The candidates are 13 crystals that contain germanium, and the target is a minimum direct gap of 2.061 eV, within 0.070 eV. Calculations with LDA in SIESTA treat them one at a time.

Earlier calculations give the volume per atom of each candidate, listed in the table below.

```
candidate,volume per atom (Å³)
GePbC2 (P-6m2),17.35
TiPtGe (half-Heusler),17.02
SiGe2SnO8 (Cmm2),9.61
Zr2TiGeO8 (Cm),12.83
ZrPtGe (half-Heusler),18.93
ZrSi2GeSn2N8 (Pm),13.56
Si3Ge (Pmma),20.57
Ge4Te3Se (C2/m),24.60
Ge4Te2SeS (Pm),24.19
ScGe2SbS5 (P3m1),20.36
Si3Ge (P3m1),20.44
Cu2HgGeS4 (I-42m),19.24
HfSiGe2O8 (Pmmm),9.72
```

Within crystals that contain germanium, those with a larger volume per atom have mostly shown a smaller minimum direct gap in earlier results, and the selection follows this rule.

First, Ge4Te2SeS is calculated, giving a minimum direct gap of 0.423 eV. Since the result falls short of the target, the next choice is Zr2TiGeO8, whose volume per atom of 12.83 Å³ is smaller. It yields 3.478 eV. From a linear estimate, the target should correspond to a volume per atom of about 18.10 Å³. Next is GePbC2, whose volume per atom of 17.35 Å³ is nearest to that, giving 0.787 eV. Following a straight line through the two latest results, the target lies at a volume per atom near 15.21 Å³, so ZrSi2GeSn2N8 (13.56 Å³), the nearest remaining candidate, is tried and gives 1.561 eV. After four runs, the search stops short of its aim. The accumulated results and the guiding rule place the volume per atom of the wanted crystal between 12.83 Å³ and 13.56 Å³. None of the remaining candidates lies in that interval, and the nearest value obtained was 1.561 eV, for ZrSi2GeSn2N8.